For Sn8Te7S (Pmmm), we look for the biaxial strain in the (100) plane at which the volume per atom comes to 28.9 Å³, within 0.1 Å³. Each run is a calculation with PBEsol in VASP. Calculations are available only at the following settings: -3, -2, -1 and 0 %.

We start at 0 % and obtain 30.1 Å³. The value so far is too high. Since stretching a crystal usually gives it more volume, the next setting should lie on the side this indicates, so we try −1 %. It gives 29.7 Å³.

From a straight line through the two most recent results, the target lies at about −3.0 %. So the next run is at −3 %, the nearest available setting. It gives 28.9 Å³. That is close enough to 28.9 Å³, and the search stops after three runs.